We want to find the biaxial strain in the (10-10) plane that brings the mean nearest-neighbour distance of SiGe (P-6m2) to 2.393 Å, with a tolerance of 0.001 Å, using PBE calculations in CP2K 2026.2. We are restricted to the settings -1.5, -1, -0.5 and 0 %, and no other runs can be performed.

We begin at -1.5 % and obtain 2.377 Å. So far the value is too low. Since stretching a crystal usually moves its atoms apart, the next setting should lie on the side that corrects this, and we therefore try -1 %, which gives 2.385 Å. If the last two results are joined by a straight line, the target falls at about -0.50 %. We calculate at -0.5 %, the available setting nearest to it, and get 2.393 Å. This is within the tolerance of the target, so the search ends here.